## Matching a desired band gap within a set of crystals of space group Pm

The question here is which of 11 crystals of space group Pm has a band gap of 2.33 eV, within 0.20 eV. The band gap is calculated one candidate at a time with PBE0 in VASP 6.6.1. The geometries were taken from an earlier relaxation with PBEsol.

The following table lists the candidates together with their known mean atomic mass.

```
candidate      mean atomic mass (u)
HfTi2GeO8                      39.6
SiGe3Sn2N8                     42.5
Si2GeN4                        26.4
TaNbO5                         50.6
Al10Sb5As2P3                   56.1
Al3In5Sb6AsP                   93.2
VSbO5                          36.1
MgScGaSnN4                     39.2
HfTi3O8                        37.5
Al4GaIn5As6P4                  66.3
Cu6MoSnS8                      53.3
```

For crystals of space group Pm, previous results indicate that the band gap is mostly smaller where the mean atomic mass is higher. This trend is used to choose candidates. We start with TaNbO5, which gives 3.88 eV. The result lies above the target. We therefore move to a higher mean atomic mass and calculate Al4GaIn5As6P4 (66.3 u), which yields 2.14 eV. This crystal therefore meets the requirement, which completes the search.